# A search for a target mean nearest-neighbour distance of ZrTi7N4 (Cm) by adjusting the biaxial strain in the (001) plane

For ZrTi7N4 (Cm), the biaxial strain in the (001) plane is varied until the mean nearest-neighbour distance reaches 2.073 Å within 0.001 Å, with each run calculated by PW91 in SIESTA 5.4.2. The choice is limited to -2, -1, 0, +1 and +2 %, because runs were possible only at these settings.

The first run, at 0 %, gives 2.089 Å.

Up to this point the value was too high. It is known that stretching a crystal usually moves its atoms apart, so the search moved to -2 % and obtained 2.073 Å. This is within the tolerance, so the search ended after two runs.